Determination of the biaxial strain in the (001) plane at which GeSnO4 (Pmn2_1) attains a specified mean nearest-neighbour distance

At which biaxial strain in the (001) plane does the mean nearest-neighbour distance of GeSnO4 (Pmn2_1) come to 1.919 Å, to within 0.001 Å? This is answered here by rigid-ion Morse calculations using LAMMPS 22 Jul 2025. Only the settings -2.4, -1.6, -0.8 and 0 % can be used for runs.

At 0 %, a value of 1.925 Å is obtained.

The current value being too high, the next setting is taken on the side indicated by the fact that stretching a crystal usually moves its atoms apart. At -1.6 %, 1.919 Å is found.

With 1.919 Å at -1.6 %, the result lies within the tolerance, and the search ends after two runs.